The goal is a maximum gap near the Fermi level of 1.67 eV for AlP (wurtzite), within 0.08 eV, by adjusting the share of Al replaced by Sn. The runs below were done with PBEsol in VASP 6.6.1. Only the following settings can be run: 0, 5.56, 12.5 and 25 %.

The first calculation is at 0 % and yields 1.82 eV.

At an end of the range, the first value was too high. There is nothing further out to try, so the search steps inward to 12.5 %, where the value is 1.06 eV.

The results at 0 % and 12.5 % bracket the target. A run at 5.56 %, in between, gives 1.42 eV.

No setting hits the target. The target of 1.67 eV lies between the results for 0 % and 5.56 %, which are neighbouring settings, but neither result is within tolerance. The closest is 0 %, with 1.82 eV. A straight line between the two results reaches the target at about 2.1 %.

To keep track, this table collects each run mentioned above in chronological order.

| share replaced (%) | max. gap near the Fermi level (eV) |
|---|---|
| 0 | 1.82 |
| 12.5 | 1.06 |
| 5.56 | 1.42 |